Search over the strain along [110] under uniaxial stress for Ba2ZrPbO6 (P4/mmm), target mean nearest-neighbour distance 2.2619 Å, tolerance 0.0009 Å. Method PBEsol, program VASP 6.6.1. Settings that can be run are limited to -2, -1, 0, +1 and +2 %.

First run at 0 %: 2.2751 Å.

Current value: too high. Since stretching a crystal usually moves its atoms apart, the next setting is -2 %. Result: 2.2620 Å.

The target was 2.2619 Å, and this result is within tolerance. Done.